This search runs through 9 crystals of space group Imm2 to find a maximum zone-centre phonon frequency without LO shift of 356.5 cm⁻¹, allowing 20.0 cm⁻¹. Calculations with MACE-MPA-0 in MACE 0.3.16 are done for one crystal at a time.

Earlier calculations provide the following volume per atom for the candidates.

| candidate | volume per atom (Å³) |
|---|---|
| HfNbSiO6 | 9.8 |
| MnCrTe2 | 23.4 |
| ZrHfNbN3 | 11.7 |
| HfNbSnO6 | 11.0 |
| HfNbGeO6 | 10.6 |
| Mg2CdSnO4 | 16.4 |
| BaSrAs | 36.2 |
| Rb2La2Sb2O | 32.3 |
| Sr2PtS2O2 | 19.8 |

In earlier results for crystals of space group Imm2, the volume per atom and the maximum zone-centre phonon frequency without LO shift mostly move in opposite directions: a larger volume per atom comes with a lower maximum zone-centre phonon frequency without LO shift. The search uses this.

1. HfNbSnO6 is calculated first and gives a maximum zone-centre phonon frequency without LO shift of 610.6 cm⁻¹.
2. The result exceeds the target. The next candidate should have a larger volume per atom, and MnCrTe2, at 23.4 Å³, is chosen. It yields 179.0 cm⁻¹.
3. A straight line through the last two results puts the target at a volume per atom of about 18.3 Å³. Of the remaining candidates, Sr2PtS2O2 is nearest, with 19.8 Å³. It gives 583.6 cm⁻¹.

No crystal was found. The volume per atom sought lies between 19.8 Å³ and 23.4 Å³, according to the results obtained and the rule that directed the search. There is no untried candidate within these bounds. Of the crystals computed in three runs, MnCrTe2 came closest, with 179.0 cm⁻¹.